## Search for a target ionisation energy among films with (11-20) faces

Which of 9 films with (11-20) faces has an ionisation energy of 4.87 eV, within 0.05 eV? To answer this, the ionisation energy is computed with PBE, using VASP, for one candidate at a time.

The following table summarizes the band gap of the candidates, as obtained in earlier calculations.

```
candidate          crystal structure    film  band gap (eV)
AlP(11-20)                  wurtzite   7.8 Å            1.9
Li2NbSbO6(11-20)                 R-3   7.8 Å            2.0
MgZn4SeS4(11-20)                 R3m   7.8 Å            2.6
Mg2SeS(11-20)                    R3m   8.3 Å            2.9
In3SbAsP(11-20)                 P3m1   8.9 Å            0.8
GaInSb2(11-20)                  P3m1   6.8 Å            0.6
Mg2PBr(11-20)                    R3m  16.9 Å            0.8
AlIn4As3P2(11-20)                R3m   4.2 Å            1.8
MgZn2Te3(11-20)                 P3m1   4.4 Å            2.5
```

In earlier results for films with (11-20) faces, those with a larger band gap mostly had a higher ionisation energy. The search relies on this trend when choosing candidates. The first calculation is made for AlIn4As3P2(11-20) and yields 5.34 eV. Because the last result is too high, the search moves to a crystal with a smaller band gap, namely In3SbAsP(11-20) (0.8 eV). The result is 4.85 eV. This is close enough to the target of 4.87 eV, and the search among the crystals ends here.